The goal is a maximum atomic spin moment of 2.80 μB, within 0.10 μB. There are 10 crystals of the NiAs type to choose from, and each is calculated with PBE in VASP 6.6.1 only when needed.

From earlier calculations, the mean nearest-neighbour distance is already known for each candidate:

```
candidate  mean nearest-neighbour distance (Å)
FeGe                                      2.45
MnBi                                      2.88
VSe                                       2.61
FeSi                                      2.36
AlCo                                      2.49
CrPb                                      2.89
CrSb                                      2.74
CoRh                                      2.60
FeAs                                      2.44
NiPd                                      2.63
```

The choice is guided by earlier results for crystals of the NiAs type, where a larger maximum atomic spin moment is mostly found together with a larger mean nearest-neighbour distance.

First, CrPb is calculated, giving 3.36 μB.

With the value above the target, CrSb is chosen for its smaller mean nearest-neighbour distance of 2.74 Å. It yields 2.84 μB.

Here the search ends, since this is the crystal we wanted.